## Adjusting biaxial strain in the (001) plane to bring Si2SnO6 (C2) to a target in-plane stress

Question: at which biaxial strain in the (001) plane does the in-plane stress of Si2SnO6 (C2) reach -1.172 GPa, within 0.100 GPa? I answer it with PET-MAD-S 1.6 calculations in UPET. My calculations are restricted to -1.6, -0.8, +0.8 and +1.6 %, so the answer has to come from those runs.

First run at +0.8 %: 0.454 GPa. The value so far is too high. Since more stretching needs more tensile stress, I moved to -1.6 %, which gives -1.111 GPa. That is inside the tolerance, and I need no further runs.